**Going through crystals of space group I4/mmm for one with the wanted c-axis Drude plasma energy**

We want a crystal with a c-axis Drude plasma energy of 2.19 eV, within 0.20 eV, from a list of 11 crystals of space group I4/mmm. Method: PBEsol, program: unnamed code, one candidate per run.

From earlier calculations we already know the Fermi velocity for every candidate. Here they are:

| candidate | mean Fermi velocity (×10⁵ m/s) |
|---|---|
| WGe2 | 4.67 |
| CuAg3 | 12.46 |
| TiW2 | 4.47 |
| TaNi3 | 4.37 |
| InNi2Cu | 6.54 |
| HfF2 | 3.74 |
| TiGe3 | 4.63 |
| CuPd2 | 3.11 |
| Cu2AgAu | 10.94 |
| Pt2Mo | 2.33 |
| TiAl2 | 4.48 |

Earlier work on crystals of space group I4/mmm suggests a rule of thumb: where the Fermi velocity is higher, the c-axis Drude plasma energy is mostly higher too. We follow it here.

We started with Cu2AgAu. Its c-axis Drude plasma energy comes out at 8.48 eV.

The last result is above the target, so the search moves to a lower Fermi velocity. Pt2Mo, with 2.33 ×10⁵ m/s, gives 2.13 eV.

That matches 2.19 eV within the tolerance, so this is our crystal.